**Searching crystals of space group Amm2 that contain nitrogen for a wanted minimum direct gap**

Which of 13 crystals of space group Amm2 that contain nitrogen has a minimum direct gap of 1.829 eV, within 0.060 eV? To answer this, we run PBE+D3(BJ) calculations in VASP, one candidate at a time.

Each candidate's volume per atom is known from earlier calculations. The values are as follows.

```
candidate  volume per atom (Å³)
ScB7N8                    9.591
AlB5P2N4                 11.835
GaAlN2                   12.492
Al2B4SbN5                13.203
ScAl2B3N6                 9.278
AlB2N3                   10.881
Al2GaBN4                 13.236
Al2B4PN5                 12.636
GaB5PN5                  10.598
Al2B4AsN5                12.807
ScAl2BN4                 13.388
Al2InBN4                 14.172
In2B4P3N3                15.125
```

The choice follows a trend from earlier results. In crystals of space group Amm2 that contain nitrogen, the minimum direct gap is mostly smaller when the volume per atom is larger. We start with ScAl2BN4, whose minimum direct gap comes out at 0.691 eV. To raise the result, we look for a crystal with a smaller volume per atom. GaB5PN5, at 10.598 Å³, gives 1.148 eV. With the result below the target, we turn to a smaller volume per atom. The candidate ScAl2B3N6 has a volume per atom of 9.278 Å³ and gives 1.859 eV. The result falls within the tolerance, so this is the crystal the search is after.